Among 9 films with (11-20) faces, we want one whose surface energy is 1.059 J/m², within 0.050 J/m². The surface energy is calculated for each candidate in turn, with r2SCAN in the unnamed code. We already have the mean nearest-neighbour distance of every candidate from earlier calculations. The table sums it up.

```
candidate          crystal structure    film  mean nearest-neighbour distance (Å)
GeSn3C2(11-20)                  P3m1   7.6 Å                               2.2263
InCdSbS(11-20)                   R3m   6.6 Å                               2.5889
Zn2Cd2SeS3(11-20)                R3m  10.0 Å                               2.3890
InAgO2(11-20)                   R-3m   9.8 Å                               2.0788
W2SiGe(11-20)                  P-6m2   6.3 Å                               2.5256
NiTe(11-20)                NiAs type   4.0 Å                               2.5027
BP(11-20)                   wurtzite   4.7 Å                               1.8985
MgZn2N2(11-20)                 P-3m1   9.9 Å                               1.9324
MgGaInO4(11-20)                  R3m   8.4 Å                               1.9512
```

Earlier work on films with (11-20) faces gives a useful rule of thumb: larger mean nearest-neighbour distance, mostly lower surface energy. That is what steers the next pick. For the first candidate, NiTe(11-20), the surface energy is 0.303 J/m². The result is below target, so a smaller mean nearest-neighbour distance is called for. GeSn3C2(11-20) has 2.2263 Å and comes out at 0.880 J/m². Linear estimate from the last two results: a mean nearest-neighbour distance of about 2.1406 Å. Among the candidates left, InAgO2(11-20) is closest (2.0788 Å) and gives 1.036 J/m². So this is the one, and the search ends here.